So for Co3Ni2Si10 (C2/m), we're looking for the strain along [001] under uniaxial stress where the uniaxial stress comes out at 4.6 GPa, within 0.5 GPa. The runs are PBE, done in SIESTA 5.4.2. The choices are -2, -1, +1 and +2 %. Those are the only settings we can run.

At −1 %, the result is −2.7 GPa. That's our starting point.

The last value was too low. We know more stretching needs more tensile stress. That tells us the side to search. +2 % is next, and it gives 4.6 GPa.

That is inside the tolerance. We end the search after two runs.